We want the biaxial strain in the (11-20) plane that brings the density of SiGe (P6_3mc) to 4.16 g/cm³, with a tolerance of 0.01 g/cm³. To find it, we run calculations with PET-OMAD-S in UPET 0.3.1 at several settings. The available settings are limited to -4.5, -3, -1.5 and 0 %.

At 0 %, the first calculation gives 3.93 g/cm³.

The current value is too low, and stretching a crystal usually lowers its density. Both together point to -3 % as the next setting. Running it gives 4.09 g/cm³.

Drawing a straight line through the last two points, we expect the target near -4.3 %. We run the closest setting, -4.5 %, and get 4.15 g/cm³.

That is within the tolerance of the target, so no further runs are needed.